Finding the biaxial strain in the (001) plane at which CdS (zinc blende) attains a chosen volume per atom

This section concerns the biaxial strain in the (001) plane needed for the volume per atom of CdS (zinc blende) to reach 24.223 Å³, within a tolerance of 0.030 Å³. I ran PBEsol calculations in Quantum ESPRESSO at successive settings. Calculations can be carried out only at the following settings: -3.6, -2.4, -1.2 and 0 %.

I began at 0 % and obtained 24.827 Å³. Given that stretching a crystal usually gives it more volume, and that the value so far was too high, the appropriate next setting was -1.2 %. At this setting I found 24.660 Å³. A linear estimate from the last two runs places the target near -4.3 %. I therefore ran at -3.6 %, the closest setting available, and obtained 24.238 Å³. The result agrees with the target within the tolerance, and the search was complete after three runs.